### Choosing the biaxial strain in the (001) plane at which BaSrZr2O6 (P4/mmm) attains a required density

For BaSrZr2O6 (P4/mmm), which biaxial strain in the (001) plane gives a density of 6.006 g/cm³, within 0.020 g/cm³? We answer this with calculations in LAMMPS, using rigid-ion Morse. The choice of settings is limited to -4.5, -3, -1.5 and 0 %, and no further values can be calculated.

Starting at 0 %, we obtain 5.734 g/cm³.

The value so far is too low. Since stretching a crystal usually lowers its density, the next setting to try is −3 %, which gives 6.015 g/cm³.

This is within the tolerance of the target, and the search is complete.

An interpolation between the runs puts the point of exactly 6.006 g/cm³ at roughly −2.90 %.